# A target longitudinal speed of sound among crystals that contain lanthanum

This brief searches 8 crystals that contain lanthanum for a longitudinal speed of sound of 2.692 km/s within 0.090 km/s. Candidates are calculated one by one with AM05 in SIESTA. Below is the mean nearest-neighbour distance of each candidate, taken from earlier calculations.

```
candidate	structure	mean nearest-neighbour distance (Å)
La2O3	P-3m1	2.43
KLaBrN	R3m	2.79
LiLaCdSb2	Pmmm	3.00
SrLa	R-3m	3.85
LiLa3	Cu3Au type	3.57
LaS	rock salt	2.92
LiLaCdP2	Pmmm	2.62
SrLa	WC type	3.88
```

Earlier results for crystals that contain lanthanum show that those with a larger mean nearest-neighbour distance mostly have a lower longitudinal speed of sound, which guides the choice.

1. Starting with KLaBrN, the calculated longitudinal speed of sound is 4.018 km/s.
2. Too high, so the search moves to a larger mean nearest-neighbour distance and takes LiLa3, with 3.57 Å. The result is 2.650 km/s.

The result is close enough to the target, and the search among crystals stops here.